## The volume per atom of Sc2GaInO6 (R3) as a function of biaxial strain in the (0001) plane

The goal is a volume per atom of 11.949 Å³ for Sc2GaInO6 (R3), with a tolerance of 0.010 Å³. We vary the biaxial strain in the (0001) plane and calculate each case with PBE in Quantum ESPRESSO. Only a fixed set of settings can be run: 0, +0.5, +1 and +1.5 %.

At 0 %, the starting point, the value comes out as 11.758 Å³. Here the result is too low. Since stretching a crystal usually gives it more volume, we can tell where to look rather than guess. The next run uses +1 %, and it yields 11.888 Å³.

Following the straight line through the last two runs leads to about +1.47 %. So the next run is at +1.5 %, which yields 11.954 Å³. That is close enough to 11.949 Å³, and we can stop here.